**The band gap of ZnS (zinc blende) as a function of shear strain ε_xy**

We seek the shear strain ε_xy that brings the band gap of ZnS (zinc blende) to 2.03 eV. The tolerance is 0.01 eV. Calculations use LDA in the unnamed code. Calculations are available only at 0, +0.29, +0.57, +0.86, +1.14, +1.43, +1.71 and +2 %.

We start at +0.29 %. This gives 2.11 eV. This is too high. One run does not show which way to go. A second run at +0.57 % gives 2.09 eV.

The last two runs suggest, by a straight line, about +1.41 %. The closest setting we can use is +1.43 %. It yields 2.03 eV. It matches the target of 2.03 eV within the tolerance. No further runs are needed.